For AgSbTeSe (P3m1), the in-plane stress should be −1.49 GPa, within 0.10 GPa. Which biaxial strain in the (0001) plane gives this? MACE-MPA-0 calculations in MACE are used to find out. We can run the calculation at -2, -1, +1 and +2 % only.

The calculation at −1 % comes first. It gives −0.70 GPa. The result is too high. Recall that more stretching needs more tensile stress. We therefore try −2 % and get −1.42 GPa. This is within the tolerance of the target value. We stop here after two runs.